Screening crystals that contain tin by effective electron mass

Which of 9 crystals that contain tin has an effective electron mass of 0.198 mₑ, within 0.006 mₑ? We calculated the effective electron mass for one candidate at a time with PBEsol in FLEUR. All structures were relaxed with PBE before these calculations.

For each candidate, the minimum direct gap from earlier calculations is as follows:

| candidate | minimum direct gap (eV) |
|---|---|
| SnO2 (I4_1/amd) | 1.5 |
| GeSnN2 (Ima2) | 1.5 |
| Cs2SnPbI6 (P4/m) | 1.0 |
| Zn2GeSnO6 (R3) | 1.1 |
| Si3SnO8 (Immm) | 3.2 |
| Rb2SnBr6 (Fm-3m) | 1.2 |
| HfSnO4 (Cmmm) | 2.1 |
| LiSn2BiO6 (P4/mmm) | 2.5 |
| ZrSnO4 (Cmmm) | 1.9 |

Earlier results for crystals that contain tin suggest that the effective electron mass is mostly larger where the minimum direct gap is larger, and the search uses this as a guide.

1. The search starts with Cs2SnPbI6, giving 0.164 mₑ.
2. Since the value falls short, we chose SnO2, with a larger minimum direct gap of 1.5 eV, and obtained 0.200 mₑ.

This is the crystal sought, so the search ends here.